Screening crystals of space group P2/m by net spin moment per atom

The question was which of 14 crystals of space group P2/m has a net spin moment per atom of 0.68 μB, within 0.04 μB. The net spin moment per atom had to be calculated with PBEsol in GPAW 26.7.0 for one candidate at a time. The table below lists the mean nearest-neighbour distance of each candidate, as known from earlier calculations.

```
candidate  mean nearest-neighbour distance (Å)
TiNbV2O8                                1.9408
MnWB8                                   1.8250
TiTa2VGe4                               2.5376
MnFeB8                                  1.7640
FeNiPd2                                 2.6081
NbVAs2Cl2                               2.4489
FeCo2Pd                                 2.5531
VCuCl2F                                 2.2244
FeNiPt2                                 2.6237
CoCuPt2                                 2.6207
Al2CoNi                                 2.4793
CoNi2Cu                                 2.4460
NiCu                                    2.4638
CoCuAg2                                 2.6658
```

In earlier results for crystals of space group P2/m, the mean nearest-neighbour distances and net spin moments per atom mostly rise together, a larger mean nearest-neighbour distance going with a larger net spin moment per atom. I used this when choosing among the candidates. I began with FeNiPd2, whose net spin moment per atom came out as 1.09 μB. This value is too high. A smaller mean nearest-neighbour distance was called for, so I chose CoNi2Cu, at 2.4460 Å, which gave 0.67 μB. That result identifies the crystal I was looking for, and no further candidates were examined.